## Identification of a crystal with a target formation energy among crystals with the spinel structure

A crystal with a formation energy of −1.915 eV/atom, within 0.090 eV/atom, was searched for among 16 crystals with the spinel structure. To this end, the formation energy was computed with SevenNet, using SevenNet-l3i5, for one candidate at a time.

Below, the volume per atom known from earlier calculations is tabulated for each of the candidates.

| candidate | volume per atom (Å³) |
|---|---|
| NaTi2O4 | 11.829 |
| ZnGa2O4 | 10.807 |
| Cd2SiO4 | 12.243 |
| Lu2MgS4 | 23.777 |
| Mn2ZnS4 | 16.802 |
| LiCu2F4 | 11.793 |
| MgGa2O4 | 10.793 |
| Li2ZnCl4 | 20.381 |
| Zn2SiO4 | 10.085 |
| Cr2CuSe4 | 20.104 |
| LiTi2O4 | 10.844 |
| FeNi2S4 | 14.724 |
| ZnAl2Se4 | 21.835 |
| Ga2CdO4 | 11.947 |
| Lu2HgS4 | 24.758 |
| ZnRh2O4 | 11.565 |

For crystals with the spinel structure, earlier results indicate that the formation energy is mostly higher when the volume per atom is larger. This relation was applied in selecting the candidates.

A value of −0.896 eV/atom was obtained for the first candidate, ZnRh2O4. The result lay above the target. Accordingly, a candidate with a smaller volume per atom was selected, namely Zn2SiO4 (10.085 Å³), which gave −1.903 eV/atom. Agreement within the tolerance was thereby obtained, and the search among the crystals was ended after two runs.